We search 12 crystals that contain indium for a formation energy of -0.175 eV/atom, with a tolerance of 0.040 eV/atom. Candidates are calculated one by one using PET-OMat-S in UPET.

Below, the candidates are listed with their known mean atomic mass.

| candidate | structure | mean atomic mass (u) |
|---|---|---|
| In2AsP | R-3m | 84 |
| Cs6InAs3 | P2_1/m | 114 |
| AlInP2 | P-6m2 | 51 |
| In3Au2Sb | R3m | 143 |
| YInN2 | Cmmm | 58 |
| ScInN2 | P4/nmm | 47 |
| Sc3Ga2InN6 | Cm | 39 |
| Y4InN5 | R-3m | 54 |
| GaInCo2Cu2 | P-6m2 | 72 |
| NbInPt | half-Heusler | 134 |
| ScAl3In2N6 | P31m | 37 |
| GaInP2 | P-4m2 | 62 |

Earlier results for crystals that contain indium show that those with a higher mean atomic mass mostly have a higher formation energy. This guides the choice of the next candidate.

1. Starting with Cs6InAs3, we get -0.392 eV/atom.
2. The value is too low. NbInPt, with a higher mean atomic mass of 134 u, comes next and gives -0.400 eV/atom.
3. With NbInPt the result got worse, contrary to the rule of thumb. This shows that the mean atomic mass is only a rough guide. We continue. We need a higher value and therefore a higher mean atomic mass. The next candidate, In3Au2Sb (143 u), yields -0.171 eV/atom.

This is the crystal the search was looking for.